A value of the biaxial strain in the (110) plane is looked for at which the mean nearest-neighbour distance of In4CuAg (I422) lies within 0.0020 Å of 2.7893 Å. The calculations are done in VASP with PBEsol. Runs are restricted to a fixed set of settings, namely -3, -2, -1 and 0 %.

At 0 %, the first run gives 2.8118 Å. The result obtained so far is too high. This can be corrected by using the fact that stretching a crystal usually moves its atoms apart. On that basis -1 % is chosen, giving 2.8027 Å. The target has not yet been reached, although the last step went the right way. A run further on, at -2 %, gives 2.7892 Å. This is within the tolerance, so the search is complete.